### Finding the biaxial strain in the (100) plane that gives BaHfFe2Si2 (P4mm) a target strain normal to the plane

This search asks at which biaxial strain in the (100) plane the strain normal to the plane of BaHfFe2Si2 (P4mm) reaches 0.780 %, within 0.070 %. PBE calculations in VASP 6.6.1 answer it. A run is possible at -1.6, -0.8, +0.8 and +1.6 %, and at no setting in between or beyond.

We start at +1.6 % and obtain -0.678 %. The current value is too low, and a crystal that is stretched in a plane usually gets thinner across it. The search therefore continues with +0.8 %, where it finds -0.347 %. The last two runs, joined by a straight line, point to about -1.92 %. The closest available setting, -1.6 %, gives 0.737 %. The search stops at -1.6 %, where the value of 0.737 % meets the target of 0.780 %.